# Matching a set density within crystals of space group P3m1 that contain phosphorus

This section looks for a crystal among 12 crystals of space group P3m1 that contain phosphorus whose density is 3.4 g/cm³, within 0.1 g/cm³. Candidates are calculated one after another with PBE in the unnamed plane-wave code.

Already available for all candidates is the mean atomic mass, given in this table.

\begin{tabular}{lr}
\hline
candidate & mean atomic mass (u) \\
\hline
Al5GaP6 & 33 \\
GaIn2P3 & 65 \\
Al5BP6 & 28 \\
AlB3P4 & 23 \\
B2P3 & 23 \\
Ga3As2P & 65 \\
MoSiP3 & 43 \\
ScBSbP3 & 45 \\
Ga4AsP3 & 56 \\
BP2 & 24 \\
AlB2P3 & 24 \\
ScB2P3 & 27 \\
\hline
\end{tabular}

Among crystals of space group P3m1 that contain phosphorus, a higher mean atomic mass has mostly gone with a higher density in earlier results, and the search uses this as a guide. The search begins with ScB2P3, which gives 3.2 g/cm³. With the result too low, Al5GaP6 follows, having a higher mean atomic mass of 33 u. It gives 2.6 g/cm³. Contrary to the rule of thumb, Al5GaP6 took the value further from the target. Clearly mean atomic mass does not decide everything, and the search continues. Since the value is below the target, a candidate with a higher mean atomic mass is chosen: ScBSbP3, at 45 u. Its result is 3.4 g/cm³. ScBSbP3 meets the target with 3.4 g/cm³, close enough to 3.4 g/cm³, after three runs.